Which of 10 crystals of space group Cmcm has a Debye temperature of 414 K, within 20 K? We calculate the Debye temperature with r2SCAN in VASP, one candidate at a time.

Already known for each candidate is the mean atomic mass, listed here:

```
candidate	mean atomic mass (u)
Sn	118.7
Si3C	24.1
Si	28.1
TiAl2O5	22.7
LaCN2F	39.6
MgSO4	20.1
BiCN2F	53.6
VSe	65.0
HfSi	103.3
NiB	34.8
```

Among crystals of space group Cmcm, earlier results show that a higher mean atomic mass mostly goes with a lower Debye temperature. This guides the choice.

We start with TiAl2O5. Its Debye temperature comes out as 818 K. The result exceeds the target. We move to a higher mean atomic mass and pick HfSi (103.3 u), which gives 404 K. The result matches the target of 414 K within the tolerance. This is the crystal the search looks for.